# Finding a target density of states near the Fermi level among crystals that contain cobalt

The goal is a crystal with a density of states near the Fermi level of 1.46 states/eV per atom. A deviation of up to 0.04 states/eV per atom is accepted. There are 16 crystals that contain cobalt to choose from. We calculate them one by one with LDA (VWN) in FLEUR. Before these calculations, the structures were relaxed with a different method, PBE.

We already know the mean atomic mass of every candidate. The values are listed here.

```
candidate     structure  mean atomic mass (u)
In3Co2Ni          P-3m1                 86.84
CoNiCu2            Cmmm                 61.18
Fe2CoRh            Cmcm                 68.38
CdFeCo2         Heusler                 71.53
Mn2FeCo           F-43m                 56.16
FeCoNiPt           Pmmm                 92.14
Co2Ru3            P-3m1                 84.22
MgFeCo2         Heusler                 49.50
Co2CuPd            P4mm                 71.96
AlCo          CsCl type                 42.96
Fe4Co            I4/mmm                 56.46
Fe2CoPt             R3m                 91.43
Co2Cu4PdPt         P4mm                 84.19
CoNiSiGe           P4mm                 54.59
TaCo2       cubic Laves                 99.61
CoNi2Pt            P2/m                 92.85
```

Earlier work on crystals that contain cobalt shows a trend. A higher mean atomic mass mostly comes with a higher density of states near the Fermi level. The next candidate is chosen with this in mind.

The first candidate is TaCo2. Its density of states near the Fermi level comes out at 1.60 states/eV per atom. This is too high. So a crystal with a lower mean atomic mass is next: FeCoNiPt, with a mean atomic mass of 92.14 u. It gives 0.78 states/eV per atom. A linear estimate from the last two results points to a mean atomic mass near 98.33 u. The closest remaining candidate is CoNi2Pt (92.85 u). Its result is 1.44 states/eV per atom. This is the crystal that was looked for. The search took three runs.